# How the pressure can be chosen to give NaLaSn2O6 (Fm-3m) a set mean nearest-neighbour distance

For NaLaSn2O6 (Fm-3m), we look for the pressure that brings the mean nearest-neighbour distance to 2.1930 Å, allowing a deviation of 0.0020 Å, and we do so by running PBE calculations in VASP 6.6.1. We should keep in mind that runs are possible only at 0, 2.5, 5 and 10 GPa.

Our first run is made at 10 GPa and returns 2.1632 Å. We know that pressure usually brings the atoms closer together. With the current value too low, this points us toward 2.5 GPa, and the run there gives 2.1935 Å. The result therefore lies close enough to the target of 2.1930 Å, and we stop after two runs. Between the runs, interpolation puts the point of exactly 2.1930 Å near 2.62 GPa.